We search 9 films that contain gallium for an ionisation energy of 5.33 eV, within 0.03 eV. Each candidate is calculated in turn with PBEsol in Quantum ESPRESSO 7.5.

For each candidate, the mean nearest-neighbour distance from earlier calculations is shown in the table.

```
candidate,crystal structure,film,mean nearest-neighbour distance (Å)
Ga3InP4(010),Cm,9.8 Å,2.3586
GaAgTe2(110),I-42d,11.1 Å,2.6276
Ga3InAs2P2(010),Cm,4.0 Å,2.3536
LaGaO3(100),Pnma,11.0 Å,2.0341
GaInO3(0001),R-3,14.1 Å,1.9858
AlGa3In2N6(10-10),P31m,14.8 Å,1.9361
GaP(110),zinc blende,11.5 Å,2.3355
Al2GaP3(010),Imm2,11.6 Å,2.3439
Ga5Sb2As2P(11-20),R3m,4.1 Å,2.4154
```

The choice is guided by earlier results for films that contain gallium. In these, the ionisation energy is mostly lower where the mean nearest-neighbour distance is larger. A first calculation on LaGaO3(100) gives 6.00 eV. The value is above the target, so we pick a larger mean nearest-neighbour distance. Ga5Sb2As2P(11-20) has 2.4154 Å and gives 5.12 eV. From a straight line through the last two points, the target lies near a mean nearest-neighbour distance of 2.3244 Å. We take GaP(110), at 2.3355 Å, and get 5.31 eV. This meets the target of 5.33 eV. The search ends here.